We seek the share of Ni replaced by Zn at which TiNi4SiO8 (F-43m) attains a longitudinal speed of sound of 7.475 km/s to within 0.010 km/s, determining it through rigid-ion Morse calculations in LAMMPS. In practice this question can only be addressed at 25, 50, 75 and 100 %, since these are the only settings at which runs are possible.

A calculation at 50 % provides the starting value of 7.388 km/s. Being too low, the value calls for a second run to find the direction, and at 100 % this yields 7.218 km/s. On a linear estimate the target lies at about 24 %, and at 25 %, the nearest setting available, one obtains 7.478 km/s. This value is within the tolerance of the target, so no further runs were needed, and the search was complete after three runs.

Taken together, these calculations are summarized below in the order in which they were made.

| share replaced (%) | longitudinal speed of sound (km/s) |
|---|---|
| 50 | 7.388 |
| 100 | 7.218 |
| 25 | 7.478 |